**The biaxial strain in the (001) plane at which AuSn2 (I4/mmm) reaches a target density**

This section searches for the biaxial strain in the (001) plane that brings the density of AuSn2 (I4/mmm) to 10.35 g/cm³, within 0.01 g/cm³. All runs use PET-MAD-S 1.6 in UPET 0.3.1. The calculations are possible at -3.6, -2.4, -1.2 and 0 % and at no other setting.

We begin with a run at 0 %, which gives 10.24 g/cm³. The current value is too low, and stretching a crystal usually lowers its density. The next setting is therefore −2.4 %. It returns 10.43 g/cm³. The last two runs suggest, by a straight line, that the target lies at about −1.4 %. We therefore run at −1.2 %, the closest available choice, and get 10.35 g/cm³. This meets the target of 10.35 g/cm³ within the tolerance, and the search finishes after three runs.

The following table summarises each run of this search in the order it takes place.

```
strain (%)  density (g/cm³)
0                     10.24
−2.4                  10.43
−1.2                  10.35
```